This section looks for a minimum direct gap of 1.87 eV, to within 0.10 eV, among 10 crystals that contain gallium. The minimum direct gap of each candidate is computed separately with TASK in GPAW 26.7.0. All calculations start from structures relaxed with PBE. The following table lists the mean atomic mass of each candidate, which is already available.

```
candidate	mean atomic mass (u)
GaAlAs2 (P-4m2)	62
AlGaIn2S6 (R3)	52
Sc2GaN3 (P-3m1)	34
Ga3SbAs2 (Cm)	80
GaInO3 (Cm)	47
Ga4InP5 (Imm2)	55
GaN (NiAs type)	42
Ga4As3P (P3m1)	67
Ga2SbAs (P-4m2)	84
YGa2InO6 (R3)	44
```

For crystals that contain gallium, earlier results indicate that the minimum direct gap is mostly smaller where the mean atomic mass is higher. The choice of candidates follows this.

We start with Ga4InP5, which gives 2.45 eV.

This is too high, so a crystal with a higher mean atomic mass is next: GaAlAs2, with a mean atomic mass of 62 u. It gives 1.98 eV.

A linear estimate from the last two results places the target near a mean atomic mass of 64 u. The closest remaining candidate is Ga4As3P, at 67 u, with 1.51 eV.

The search produced no match. Its rule and the results obtained narrow the required mean atomic mass to between 62 u and 67 u, and no candidate still untested lies in that range. Of the crystals computed, GaAlAs2 gave the closest value, 1.98 eV.